### Finding the biaxial strain in the (0001) plane that gives a target mean nearest-neighbour distance for Al4Se3S (P3m1)

Question: at what biaxial strain in the (0001) plane does the mean nearest-neighbour distance of Al4Se3S (P3m1) reach 2.409 Å, within 0.001 Å? I answered this with PBE+D3(BJ) calculations in GPAW 26.7.0. The setting can only take the values -1.5, -1, -0.5 and 0 %.

At −0.5 % the result is 2.414 Å. The last value is too high, and stretching a crystal usually moves its atoms apart. The next setting is therefore −1.5 %, with a result of 2.404 Å.

A straight-line estimate through the last two runs gives about −1.00 %. Running the nearest setting, −1 %, yields 2.409 Å. That is close enough to 2.409 Å to be within the tolerance, so no further runs are needed.